Our task is to find the share of As replaced by Sb at which AlIn4As2P3 (Cm) has a volume per atom of 26.2 Å³, within 0.1 Å³. Calculations with PET-MAD-S 1.6, run in UPET 0.3.1, will answer it. Only the settings 0, 25, 50, 75 and 100 % are open to calculation, and no values in between can be tried.

Our first calculation is made at 50 %. It gives 26.8 Å³. Too high, then. One point says nothing about direction, so we add a run at 25 % and obtain 26.2 Å³. That is close enough to the target of 26.2 Å³, so we stop.